**HgPbSe2 (R-3m): adjusting pressure to reach a chosen lattice parameter a**

Goal: find the pressure at which the lattice parameter a of HgPbSe2 (R-3m) reaches 4.23 Å, within 0.01 Å. We run PBE calculations in VASP 6.6.1. The setup allows runs at 0, 1.5, 3 and 6 GPa and at no other settings.

The run at 6 GPa gives 4.15 Å.

So far the value is too low, and pressure usually shortens the lattice parameters. This points to 3 GPa as the next setting. It gives 4.21 Å.

The linear estimate from the last two runs points to 2.0 GPa. We run at 1.5 GPa, the closest setting we have, and get 4.24 Å.

This meets the target of 4.23 Å, so no further runs are needed.